The target is a minimum direct gap of 1.584 eV ± 0.090 eV. Among 14 crystals of space group I-4m2, candidates are calculated one by one using AM05 (Quantum ESPRESSO). Crystal structures were relaxed beforehand with PBEsol. The following table lists the known mean atomic mass of each candidate.

```json
[
  {"candidate": "Si2Ge", "mean atomic mass (u)": 42.9},
  {"candidate": "Cd3Se2S", "mean atomic mass (u)": 87.9},
  {"candidate": "MgZn2Se3", "mean atomic mass (u)": 65.3},
  {"candidate": "Mg3Se2S", "mean atomic mass (u)": 43.8},
  {"candidate": "ZrHfTi2O8", "mean atomic mass (u)": 41.1},
  {"candidate": "Zn2CdS3", "mean atomic mass (u)": 56.6},
  {"candidate": "Zn2HgTe3", "mean atomic mass (u)": 119.0},
  {"candidate": "Zn2CdTe3", "mean atomic mass (u)": 104.3},
  {"candidate": "Mg2CdS3", "mean atomic mass (u)": 42.9},
  {"candidate": "MgZn2S3", "mean atomic mass (u)": 41.9},
  {"candidate": "Si2Sn", "mean atomic mass (u)": 58.3},
  {"candidate": "Zn2CdSeS2", "mean atomic mass (u)": 64.4},
  {"candidate": "ZrTi2GeO8", "mean atomic mass (u)": 32.3},
  {"candidate": "MgZn2O3", "mean atomic mass (u)": 33.8}
]
```

Earlier results for crystals of space group I-4m2 show that a higher mean atomic mass mostly accompanies a smaller minimum direct gap. This trend guides the choice of candidates.

Starting with ZrHfTi2O8, the minimum direct gap is 3.534 eV.

Since the result is too high, the next candidate has a higher mean atomic mass. Zn2CdTe3, with 104.3 u, gives 1.026 eV.

Assuming a straight line through the last two results, the target lies at a mean atomic mass of about 90.2 u. Cd3Se2S (87.9 u) is closest and yields 0.654 eV.

The result for Cd3Se2S moved away from the target, contrary to the rule of thumb, indicating that mean atomic mass is not the only factor. Because the last result is too low, the search moves to a crystal with a lower mean atomic mass, namely Zn2CdSeS2 (64.4 u). The result is 1.294 eV.

From a linear fit to the last two results, the target corresponds to a mean atomic mass near 53.8 u. Zn2CdS3, at 56.6 u, is calculated next: 1.601 eV.

This crystal meets the criterion. The search ends after five runs.